The question was which of 12 crystals of space group P3m1 that contain oxygen has a band gap of 0.837 eV, to within 0.100 eV. I calculated the band gap for one candidate at a time with LDA in FLEUR. For the geometries, I used structures that had been relaxed with PBE+D3(BJ) beforehand.

The table below lists each candidate together with its mean atomic mass, known beforehand.

```
candidate  mean atomic mass (u)
YScO3                      36.4
LaAlO3                     42.8
ScInO3                     41.6
TiAlO3                     24.6
GeSnCO                     54.8
GePbCO                     77.0
Nb2SeO3                    52.1
GdAlO3                     46.4
ScAlO3                     24.0
BaGeCO                     59.5
SrGeCO                     47.1
AlBiO3                     56.8
```

Past results for crystals of space group P3m1 that contain oxygen show the mean atomic mass and band gap moving in opposite directions for the most part, with a higher mean atomic mass generally meaning a smaller band gap. That shaped the order of the search.

1. The search began with GeSnCO, giving 0.000 eV.
2. Since the result is below the target, I picked GdAlO3, whose mean atomic mass is lower, at 46.4 u. It came out at 2.200 eV.
3. A linear estimate from the last two points suggests a mean atomic mass of roughly 51.6 u. The closest remaining candidate is Nb2SeO3 at 52.1 u, which gave 0.000 eV.
4. Going by a straight line through the last two results, the target should lie at a mean atomic mass near 49.9 u. I chose SrGeCO (47.1 u), the closest of those not yet tried, and got 0.823 eV.

So this is the crystal in question, and the search ended after four runs.